# Searching crystals of four elements for a given minimum direct gap

Here the question is which of 10 crystals of four elements has a minimum direct gap of 2.08 eV, within 0.10 eV. To answer it, I calculate the minimum direct gap with r2SCAN in GPAW, one crystal at a time.

The table shows the mean nearest-neighbour distance of the candidates, taken from earlier calculations.

| candidate | mean nearest-neighbour distance (Å) |
|---|---|
| CsPbICl2 (P4/mmm) | 3.148 |
| TiSi2GeO8 (Immm) | 1.816 |
| Zn2HgTe2Se (I-4m2) | 2.604 |
| LuYAl2O6 (Fm-3m) | 1.990 |
| CaMoPb2O6 (Fm-3m) | 2.143 |
| Sc2BeP2Te (P-6m2) | 2.370 |
| YSc2InN4 (Cmmm) | 2.311 |
| Zn2Hg3Te4Se (Imm2) | 2.659 |
| LaYAl2O6 (R32) | 1.992 |
| Ga2In6Te7S (Amm2) | 2.829 |

I choose the next candidate using a trend from earlier results: in crystals of four elements, a larger mean nearest-neighbour distance mostly comes with a smaller minimum direct gap. I start with Zn2HgTe2Se, whose minimum direct gap comes out as 0.68 eV. The result lies below the target. Next I take CaMoPb2O6, with a smaller mean nearest-neighbour distance of 2.143 Å, and obtain 2.11 eV. This is the crystal I was looking for, so the search ends here.